## Finding the biaxial strain in the (10-10) plane that gives AlN (wurtzite) the wanted band gap

Question: which biaxial strain in the (10-10) plane brings the band gap of AlN (wurtzite) to 4.23 eV, within 0.01 eV? We use PBEsol calculations in the unnamed code to find out. Pick the setting from this list: -2.4, -1.6, -0.8 and 0 %. Other values cannot be run.

We start at -1.6 %. The result is 4.20 eV. The value is too low. We do not yet know the direction. A second run at -0.8 % gives 4.15 eV. A straight line through the last two points crosses the target near -2.08 %. The closest setting we can run is -2.4 %. It gives 4.24 eV. This lies within the tolerance. The search took three runs.